**Transverse speed of sound across crystals that contain oxygen and the search for a target value**

The task is to pick out, from 14 crystals that contain oxygen, a crystal whose transverse speed of sound is 1.512 km/s within 0.100 km/s. Each candidate is calculated in turn with PBEsol, using VASP 6.6.1.

For every candidate the mean atomic mass is already available, as shown in the following table.

```
candidate	mean atomic mass (u)
SbNO (I2_12_12_1)	51
SrSn2PbO6 (P4/mmm)	63
Li2GaInO4 (P2/m)	33
LaAlO3 (cubic perovskite)	43
Na2TaNbO6 (P4/mmm)	42
ZrHfGe2O8 (Cm)	45
SiGe2SnO8 (Cmmm)	35
Mg4TiSnO8 (F-43m)	28
CaCd3O4 (Pm-3m)	55
BaCrO3 (cubic perovskite)	47
KYSO (P2/m)	44
TaSbO4 (Pc)	61
HfGeO4 (C2/m)	53
In3Cu5O4 (C2)	61
```

In earlier results for crystals that contain oxygen, the ones with a higher mean atomic mass were mostly the ones whose transverse speed of sound was lower, and that guided the order of the search.

1. I started with Li2GaInO4, which gave 3.380 km/s.
2. The value is too high, so the next choice was SbNO, whose mean atomic mass is higher at 51 u. It came out at 1.505 km/s.

With 1.505 km/s, SbNO meets the target of 1.512 km/s. In all, this took two runs.